We seek the pressure at which CaSnO3 (R-3) attains a density of 5.35 g/cm³, within 0.02 g/cm³, using PBEsol calculations in VASP 6.6.1. Calculations are, however, available only at 0, 3, 6, 9 and 12 GPa, so the answer must be drawn from these settings alone.

The first run, at 0 GPa, gives 5.13 g/cm³.

Because pressure raises the density, a value that is too low indicates which side of the range to explore. The next run, at 6 GPa, yields 5.36 g/cm³.

This falls within the tolerance, and the search concludes after two runs.

By interpolation, the setting that gives precisely 5.35 g/cm³ is about 5.74 GPa.